In this section I look for the thickness of a film with (110) faces that brings the mean nearest-neighbour distance of CuI (zinc blende) to 2.5321 Å, within 0.0005 Å, with calculations done in UPET at the PET-OMAD-S level. Only the settings 6.3, 10.5, 14.7 and 18.9 Å were available for the runs.

A first run was made at 14.7 Å and gave 2.5461 Å. The result is above the target, but with only one run it is not clear in which direction to change the setting, so I ran a second calculation at 10.5 Å, giving 2.5331 Å.

Since the last change moved the value the right way but not far enough, I went further to 6.3 Å, where the result is 2.5318 Å. Since this result lies within the tolerance, the search was complete after three runs.